Searching among point defects in crystals that contain oxygen for a target change in volume per atom

Which of 16 point defects in crystals that contain oxygen has a change in volume per atom of 16.9 %, to within 0.3 %? We calculate the change in volume per atom with PBEsol in VASP, one candidate at a time.

The distance to the site's neighbours of each candidate is known from earlier calculations and is listed below.

| candidate | crystal structure | defect | mean distance to neighbours (Å) |
|---|---|---|---|
| AlFeBi2O6 | R3 | Sc-doped, cell of 40 atoms | 2.086 |
| MgZnCd2O4 | Pm | 25% As | 2.523 |
| MgZnO2 | C2/m | N-doped, cell of 32 atoms | 2.107 |
| MgZn2In2O6 | R3m | 16.7% N | 2.066 |
| BaSrTi2O6 | Cm | Sn-doped, cell of 30 atoms | 2.050 |
| GdB3O6 | C2/c | Y-doped, cell of 40 atoms | 2.487 |
| In2O3 | R-3c | Ge-doped, cell of 30 atoms | 1.979 |
| MnCO3 | R-3c | Ga-doped, cell of 40 atoms | 2.217 |
| LiMgVO4 | Cmcm | Cd-doped, cell of 28 atoms | 2.197 |
| MgZn2Cd3O6 | P3m1 | Al-doped, cell of 36 atoms | 1.821 |
| CdCO3 | R-3c | 16.7% B | 1.372 |
| TaCrO4 | Cmmm | Nb-doped, cell of 24 atoms | 1.992 |
| LiTaGeO5 | C2/c | In-doped, cell of 32 atoms | 2.026 |
| CaAgPO4 | Cmcm | Mg-doped, cell of 28 atoms | 2.026 |
| Mg2Pt3O8 | R-3m | Bi-doped, cell of 26 atoms | 2.341 |
| BaHf2PbO6 | Pmm2 | 4.17% N | 2.151 |

Among point defects in crystals that contain oxygen, a larger distance to the site's neighbours has mostly gone together with a larger change in volume per atom in earlier results, and we use this to choose.

For the first candidate, Nb-doped TaCrO4, the calculation gives -0.2 %.

That is too low, so next we take a crystal with a larger distance to the site's neighbours: MgZnCd2O4 with 25% As, whose distance to the site's neighbours is 2.523 Å. It gives 16.9 %.

So this crystal is the answer, matching 16.9 % closely enough.